I want to know at which biaxial strain in the (010) plane the density of ScTi3C4 (Cmmm) comes to 5.098 g/cm³, within 0.020 g/cm³. To find out, I run GFN1-xTB calculations in tblite. For this question, I am limited to -3, -1.5, 0, +1.5 and +3 %.

The first run, at 0 %, gives 4.898 g/cm³.

My result is too low at this point. Since stretching a crystal usually lowers its density, the next setting should be -3 %. It gives 5.092 g/cm³. That meets the tolerance, and the search is complete.